This search looks for the strain along [111] under uniaxial stress at which WO3 (ReO3 type) reaches a mean nearest-neighbour distance of 1.933 Å, within 0.001 Å. I ran the calculations with MACE-MPA-0 in MACE. In this setup, runs are possible only at -2.4, -1.2, 0, +1.2 and +2.4 %.

I began with a run at 0 %, which gave 1.931 Å. At this point the result is too low. I know that stretching a crystal usually moves its atoms apart, so the next setting to try is +2.4 %. It gave 1.935 Å.

From a straight line through the last two runs I expected the target near +1.2 %. The run at +1.2 %, the nearest setting, gave 1.933 Å. The result lies within the tolerance of the target, so no further runs are needed.